Goal of this workflow: a transverse strain of 0.33 % (within 0.03 %) for Li2Se (antifluorite), reached by adjusting the strain along [111] under uniaxial stress. Each run is a PET-MAD-S 1.6 calculation in UPET. Calculations are possible at -2, -1, +1 and +2 %, and at no other settings.

Our first setting is +2 %, which gives -0.25 %. The result so far is too low. Since a crystal that is stretched in one direction usually shrinks across it, the next run moves to +1 %, which gives -0.12 %. The last two results, joined by a straight line, point to about -2.5 %. Running at the nearest available setting, -2 %, gives 0.33 %. This is within the tolerance of the target, so the search stops here.